The question is which of 9 crystals of three elements reaches a minimum direct gap of 4.7 eV, to within 0.2 eV. Each candidate is calculated separately with HSE12s, using VASP 6.6.1.

The following table gives the mean nearest-neighbour distance of the candidates, taken from earlier calculations.

| candidate | structure | mean nearest-neighbour distance (Å) |
|---|---|---|
| HfPdSn | half-Heusler | 2.7237 |
| CuInS2 | I-42d | 2.3855 |
| GaInAs2 | P3m1 | 2.5043 |
| ZrPdSn | half-Heusler | 2.7410 |
| SnPbO3 | R3m | 2.0963 |
| ZrIrAs | half-Heusler | 2.6330 |
| KNO3 | R3m | 1.5538 |
| TiIrAs | half-Heusler | 2.5349 |
| CsNO3 | R3m | 1.6229 |

Earlier results for crystals of three elements show that those with a larger mean nearest-neighbour distance mostly have a smaller minimum direct gap. This rule guides the choice of the next candidate.

Candidate 1 is GaInAs2, with a calculated minimum direct gap of 0.5 eV. Too low. Following the rule of thumb, we pick CsNO3, with a smaller mean nearest-neighbour distance of 1.6229 Å. The result is 5.8 eV. The result is above the target. The next choice is a crystal with a larger mean nearest-neighbour distance: SnPbO3, at 2.0963 Å. It gives 4.6 eV. No further crystals need to be checked, because this result is within the tolerance. This crystal is the one that was looked for.